**Search among crystals that contain aluminium for a given mean nearest-neighbour distance**

The task is to find which of 9 crystals that contain aluminium has a mean nearest-neighbour distance of 2.67 Å, within 0.03 Å. The mean nearest-neighbour distance is calculated for one candidate at a time with AM05 in SIESTA 5.4.2.

The mean atomic mass is already known for every candidate and is listed below.

| candidate | mean atomic mass (u) |
|---|---|
| AlGaIn2Te4 (I222) | 105 |
| TiAlBi2O6 (Amm2) | 59 |
| Sc2AlGaN4 (P-1) | 30 |
| AlCoRh (P3m1) | 63 |
| ScAlGaIn3N6 (Cm) | 48 |
| Al2Mo (I4/mmm) | 50 |
| LiAlCd2Te4 (I-42m) | 96 |
| AlN (P6_3/mmc) | 20 |
| ZnAl4Cu (I422) | 39 |

Previous results for crystals that contain aluminium point to a common tendency, namely that a higher mean atomic mass mostly accompanies a larger mean nearest-neighbour distance. This informs the choice. The search began with ScAlGaIn3N6. Its mean nearest-neighbour distance came out as 2.01 Å. As the value is too low, the search moved to a higher mean atomic mass, choosing LiAlCd2Te4 (96 u). The calculation gave 2.69 Å. This identifies the crystal in question, and no further candidates were examined.